Which biaxial strain in the (0001) plane brings CoRu4 (R-3m) to the set mean nearest-neighbour distance

For CoRu4 (R-3m), the biaxial strain in the (0001) plane is varied until the mean nearest-neighbour distance is 2.629 Å within 0.002 Å. Each run is a PBE calculation in VASP 6.6.1. Runs are possible only at -2.4, -1.2, 0, +1.2 and +2.4 %.

At -1.2 % the result is 2.613 Å.

Stretching a crystal usually moves its atoms apart. With the current value too low, that points to +1.2 %, which gives 2.632 Å.

With the target between the values at -1.2 % and +1.2 %, the run at 0 % gives 2.628 Å.

0 % meets the target with 2.628 Å, after three runs.

Interpolated between runs, the point of exactly 2.629 Å lies near +0.30 %.